**Tuning the density of HfSi2O6 (C222) by varying the pressure**

The question was at which pressure HfSi2O6 (C222) would have a density of 3.63 g/cm³, to within 0.07 g/cm³. Calculations with r2SCAN in VASP were used to answer it. Calculations could be done only for the settings 0, 5, 10 and 20 GPa, and no values between or beyond these were available.

The first run, at 5 GPa, gave 3.80 g/cm³. At this point the value was too high. From physics, pressure raises the density. Following this, 0 GPa was run next and gave 3.63 g/cm³. The result was within the tolerance, and the search ended here after two runs.